Band gap across films with (100) faces and choice of a crystal with the wanted value

Here the question is which of 15 films with (100) faces reaches a band gap of 0.92 eV within 0.10 eV, answered by calculating one candidate at a time with LDA in CP2K 2026.2.

From earlier calculations, the mean nearest-neighbour distance is already known for every candidate. These values are collected below.

```
candidate        crystal structure                     film  mean nearest-neighbour distance (Å)
MgZnAg6(100)                     –   8 Å, Zn at the surface                               2.7459
Co2MoB4(100)                  Immm                    6.0 Å                               1.8891
NiSn(100)                     Pnma                    8.8 Å                               2.4646
Al2InSbAs2(100)               Imm2                    8.4 Å                               2.4867
TiO2(100)                     Pbcn                    9.1 Å                               1.8286
In5Bi3Sb2(100)                   –  12 Å, Sb at the surface                               2.9725
Bi2SO2(100)                 I4/mmm                    5.7 Å                               2.3623
VAlO4(100)                   I-4m2                    3.7 Å                               1.7364
Ga2BSb2As(100)                Imm2                    4.0 Å                               2.2056
CaSO4(100)                    Cmcm                    7.0 Å                               1.6210
Sc2GeS4(100)                 I-4m2                    7.8 Å                               2.4365
AlGa4Sb5(100)                 Imm2                    8.7 Å                               2.6139
CoSbS(100)                  Pmn2_1                    9.1 Å                               2.2219
GaInSeS(100)                Pmn2_1                    5.8 Å                               2.3605
ZrTiSi3Ge(100)                  C2                    4.3 Å                               2.4735
```

For films with (100) faces, earlier results indicate that the band gap is mostly smaller where the mean nearest-neighbour distance is larger. This relation was used to choose candidates.

First in line is In5Bi3Sb2(100), yielding 0.00 eV. Since the value falls short, a candidate with a smaller mean nearest-neighbour distance comes next. That is MgZnAg6(100) (2.7459 Å), which gives 0.00 eV. Below target. Next is Al2InSbAs2(100), chosen for its smaller mean nearest-neighbour distance (2.4867 Å), with the result 0.84 eV. At 0.84 eV, Al2InSbAs2(100) meets the target, which completes the search after three runs.